# Screening films that contain yttrium for a given ionisation energy

Candidates: 10 films that contain yttrium. Wanted: an ionisation energy of 3.299 eV, allowing 0.100 eV. Each is calculated in turn with revTPSS in VASP. These calculations use geometries relaxed earlier with PBE. Table of band gaps for the candidates, taken from earlier calculations:

```
candidate         crystal structure                     film  band gap (eV)
YScInN3(110)                   I4mm                    9.5 Å          0.780
YSc2InN4(110)                     –  10 Å, In at the surface          0.404
YSc4N5(010)                    Immm                    6.9 Å          0.193
YSc2GaN4(110)                     –  10 Å, Ga at the surface          0.292
YSc2AlN4(110)                     –  10 Å, Al at the surface          0.436
YSc2In2N5(110)                 I4mm                    7.0 Å          0.446
YAlO3(11-20)                      –   11 Å, O at the surface          4.169
YTaO4(010)                     C2/c                    5.5 Å          4.275
YIn3O6(0001)                      –   10 Å, Y at the surface          1.905
Y2Al2SeO5(11-20)                  –  11 Å, Se at the surface          2.792
```

Guide for the search: among films that contain yttrium, the band gap and the ionisation energy have mostly risen together in earlier results, a larger band gap going with a higher ionisation energy.

1. Began with YSc2In2N5(110) and got 3.814 eV.
2. Since the last result is too high, tried YSc4N5(010) (a smaller band gap, 0.193 eV) and got 3.347 eV.

This is the crystal sought (target 3.299 eV). Search stopped after two runs.